The aim is to find the share of Sb replaced by P at which YSb (rock salt) has a maximum zone-centre vibration frequency of 173 cm⁻¹, within 6 cm⁻¹. Method: PBEsol in VASP. The search is limited to 0, 25, 50, 75 and 100 %, as runs at other settings are not possible.

The first run, at 75 %, gives 247 cm⁻¹. The value is above the target. With one run the direction is unknown, so a second run follows at 100 %. It gives 288 cm⁻¹.

By a straight line through the last two points, the target lies at about 30 %. 25 % is the nearest setting and gives 197 cm⁻¹. A straight line through the last two runs reaches the target at about 5 %. The nearest available setting is 0 %, which gives 175 cm⁻¹. The result lies within the tolerance, so no further run is needed.